I have 8 crystals that contain tungsten to choose from and want one with a maximum zone-centre phonon frequency without LO shift of 405 cm⁻¹, within 20 cm⁻¹. The maximum zone-centre phonon frequency without LO shift is calculated with SevenNet-0 in SevenNet 0.13.0, candidate by candidate. From earlier calculations I already know the mean nearest-neighbour distance of each candidate:

```
candidate   structure  mean nearest-neighbour distance (Å)
WSnO5            Amm2                                1.925
TaCo3Rh3W       P-4m2                                2.626
ZrWC             P3m1                                2.199
CoW7             C2/m                                2.662
TaW2             Fmmm                                2.718
Nb2WCN2          P3m1                                2.216
CoCuW8Si2        P422                                2.510
Co3W3Si2Ge      P-62m                                2.385
```

I choose the next candidate using a trend from earlier results: in crystals that contain tungsten, a larger mean nearest-neighbour distance mostly comes with a lower maximum zone-centre phonon frequency without LO shift.

I begin the search with TaCo3Rh3W and obtain a maximum zone-centre phonon frequency without LO shift of 199 cm⁻¹. The result lies below the target. Next I take Co3W3Si2Ge, with a smaller mean nearest-neighbour distance of 2.385 Å, and obtain 376 cm⁻¹. Too low, so the next candidate should have a smaller mean nearest-neighbour distance. I pick Nb2WCN2, with 2.216 Å, which gives 678 cm⁻¹. The search ends without a match. The rule that guided it, together with the results so far, places the wanted mean nearest-neighbour distance between 2.216 Å and 2.385 Å, and I have no untried candidate in that interval. Of the crystals I computed, Co3W3Si2Ge came closest at 376 cm⁻¹.